This entry records a search for the biaxial strain in the (111) plane at which CaMgGe (half-Heusler) has a mean nearest-neighbour distance of 2.8567 Å, to within 0.0040 Å. All runs use PBEsol in VASP. It should be recorded that runs were possible at -3, -2, -1 and 0 % and at no other settings.

At 0 %, the result was 2.9065 Å. It is known that stretching a crystal usually moves its atoms apart. As the present value is too high, the search moved to -2 %, which gave 2.8589 Å. The target is thus met within the tolerance, and the search concludes.